The aim is to find the pressure that gives NbBr2Cl2 (Cm) a volume per atom of 23.963 Å³, to within 0.300 Å³. Runs with PET-OMat-S+D3(BJ) in UPET settle the question. Runs are available only at the following settings: 0, 1.5, 3 and 6 GPa.

Starting at 0 GPa, the calculation gives 27.215 Å³.

The value so far is too high. Since pressure lowers the volume per atom, the next setting to try is 1.5 GPa, and it gives 25.040 Å³.

The last step went the right way but not far enough, so the next run goes further, to 3 GPa. It gives 23.801 Å³.

This is close enough to 23.963 Å³, so no further runs are needed.

By interpolation between the runs, 23.963 Å³ exactly corresponds to about 2.80 GPa.